This search looks for the biaxial strain in the (0001) plane that brings the band gap of MnO (R-3m) to 1.774 eV, to within 0.009 eV, using r2SCAN calculations in VASP. The workflow accepts -3.6, -2.4, -1.2 and 0 % as settings and no others.

The search starts at 0 %, where the result is 1.708 eV.

Only settings on one side of the first run remain, since that run sat at the end of the range and fell below the target. Running -1.2 % gives 1.770 eV.

With this result inside the tolerance, the workflow finishes after two runs.